### Dependence of the mean nearest-neighbour distance of TaNbN2 (P-6m2) on the pressure and search for a target value

The aim is to identify the pressure for which the mean nearest-neighbour distance of TaNbN2 (P-6m2) equals 2.194 Å to within 0.001 Å. This is addressed by calculations with SIESTA 5.4.2 at the vdW-DF-C09 level. The set of settings for which runs are possible is limited to 0, 3, 6 and 12 GPa.

At 12 GPa, a value of 2.177 Å is obtained. Because pressure usually brings the atoms closer together, and the current value is too low, the search was moved to 3 GPa. There, 2.194 Å was obtained. The result therefore agrees with the target of 2.194 Å within the tolerance, so no further runs were made. In total, two runs were required.